At which strain along [0001] under uniaxial stress does the minimum optical phonon frequency of Si (P6_3/mmc) come to 108.67 cm⁻¹, within 0.50 cm⁻¹? This is determined by calculations with PBEsol in CP2K 2026.2. Only 0, +0.8, +1.6 and +2.4 % are available as settings for the runs.

Run 1 at +1.6 %: 106.13 cm⁻¹. The value falls short of the target. To establish which way to go, a run at 0 % follows. It gives 99.73 cm⁻¹. By a linear estimate the target lies at about +2.24 %. The nearest setting, +2.4 %, is run next and gives 108.90 cm⁻¹. This agrees with the target within tolerance, which ends the search.